The task here is to pick out, from 15 crystals of three elements, one with a maximum atomic spin moment of 2.9 μB to within 0.2 μB. The maximum atomic spin moment is calculated one crystal after another, using PBE+U in VASP 6.6.1.

For each candidate, the volume per atom from earlier calculations is as follows.

\begin{tabular}{lr}
\hline
candidate & volume per atom (Å³) \\
\hline
Ba2Mn3F10 (C2/m) & 15.3 \\
Gd2Ga7Au (P4mm) & 20.1 \\
Cr2Re2O9 (Fdd2) & 12.4 \\
Eu2GeP2 (Ibam) & 25.7 \\
MnTl5F9 (Pmc2\_1) & 20.2 \\
Ba5V4O15 (P-3m1) & 13.6 \\
Gd5Ge2Sb2 (Cmce) & 27.2 \\
EuZn3Cu2 (Pnma) & 18.2 \\
GdGa2Pd9 (I4\_1/amd) & 16.8 \\
VAl2F9 (Cmcm) & 13.8 \\
Eu2CrGa8 (P4/mmm) & 20.7 \\
Eu2AgGe3 (Fddd) & 25.2 \\
NiMoO4 (C2/m) & 12.6 \\
Rb2V5O13 (I4mm) & 18.3 \\
CdNiF4 (I4/mcm) & 12.7 \\
\hline
\end{tabular}

Earlier results for crystals of three elements show that those with a larger volume per atom mostly have a larger maximum atomic spin moment as well. That guides which candidate to try.

First candidate: Eu2GeP2. Its maximum atomic spin moment comes out at 6.8 μB.

That's too high, so next is a crystal with a smaller volume per atom: EuZn3Cu2, at 18.2 Å³. It gives 6.8 μB.

Too high. Going to a smaller volume per atom, I picked Cr2Re2O9 (12.4 Å³), which gives 2.9 μB.

That is the one. Finished after three runs.